**The thickness of a film with (001) faces at which TaC (rock salt) reaches a target work function**

This section looks at the work function of TaC (rock salt). We look for the thickness of a film with (001) faces where it equals 3.36 eV, within 0.02 eV. All runs use WC in GPAW. The crystal structures were relaxed with PBE before these calculations. Only the following settings are possible for the runs: 4.5, 6.7, 9 and 11.2 Å.

The first result, at 11.2 Å, is 3.72 eV. The search started at one end of the range, and the result was too high. That leaves only the settings on one side. I chose 6.7 Å for the next run. The result was 3.61 eV. The result moved toward the target but fell short. We take a further step, to 4.5 Å, and get 3.37 eV. So the target of 3.36 eV is met within the tolerance. It took three runs.